This search determines the thickness of a film with (001) faces that gives NaCl (rock salt) an electron affinity of 1.350 eV within 0.007 eV. Each run is an HSE06@PBE calculation in GPAW. The crystal structures were relaxed with r2SCAN before these calculations. Results can be obtained for 5.6, 8.4, 11.2 and 14 Å, and for no setting in between or beyond.

The first run, at 5.6 Å, gives 1.463 eV. The first run used the setting at one end of the range. Its value was too high. Only settings on one side are left, so 11.2 Å is next. It gives 1.347 eV. This run is within the tolerance. No further settings are tried.